Adjusting the strain along [100] under uniaxial stress to bring GaAlP2 (P-4m2) to a target mean nearest-neighbour distance

GaAlP2 (P-4m2): which strain along [100] under uniaxial stress gives a mean nearest-neighbour distance of 2.3437 Å, to within 0.0006 Å? Calculations with LDA in GPAW should answer this. The available settings are -1.5, -0.75, 0, +0.75 and +1.5 %. No runs are possible between or beyond them.

The first calculation, at 0 %, comes out at 2.3518 Å. -0.75 % next, because the value is too high and stretching a crystal usually moves its atoms apart. Result: 2.3476 Å. The last two runs, joined by a straight line, meet the target at roughly -1.45 %. Using -1.5 %, the nearest available, gives 2.3435 Å. This is close enough to 2.3437 Å, so the search ends here, after three runs.